We search for the thickness of a film with (10-10) faces that gives TaW2 (CdI2 type) a work function of 4.159 eV within 0.005 eV. The work function is calculated with PBE in the unnamed plane-wave code. Only the settings 3.9, 7.9, 11.8 and 15.8 Å are available for calculation.

A first calculation at 7.9 Å gives 4.261 eV. The result is above the target. A second run at 15.8 Å is needed to find the direction. It gives 4.158 eV. The deviation from 4.159 eV is within the tolerance. In total, the search took two runs.